Target: a volume per atom of 22.804 Å³ ± 0.060 Å³ for Ca5As3H (P6_3/mcm), by adjusting the biaxial strain in the (0001) plane. Calculations: MACE-MPA-0+D3(BJ), MACE 0.3.16. Runs are only possible at the settings -2, -1, 0, +1 and +2 %.

The first run, at -2 %, gives 21.784 Å³. Stretching a crystal usually gives it more volume. With the value so far too low, the search continues at -1 %, which yields 22.061 Å³. A straight line through the two latest runs hits the target near +1.7 %, so the next run is at +2 %. It gives 22.950 Å³. The runs at -1 % and +2 % lie on either side of the target. A run at +1 % in between gives 22.645 Å³. Between +1 % and +2 % there is no further setting, and the target 22.804 Å³ lies between their results. Neither is within the tolerance. The closest result is 22.950 Å³, from +2 %. Interpolating linearly, the target would be met at about +1.5 %.